At what biaxial strain in the (001) plane does the strain normal to the plane of ZrTaCo4Si4 (Cmmm) come to −0.8 %, within a tolerance of 0.1 %? This is settled by calculations at the HSE06 level in the unnamed code. Calculations are, however, available only at -1.6, -0.8, +0.8 and +1.6 %, so the answer must be drawn from these settings alone.

The first run, at +0.8 %, gives −0.4 %. It is known that a crystal that is stretched in a plane usually gets thinner across it. As the result obtained so far is too high, the search moves accordingly to +1.6 %, where the value is −0.8 %. This agrees with the target of −0.8 % to within the tolerance, and the search ends after two runs.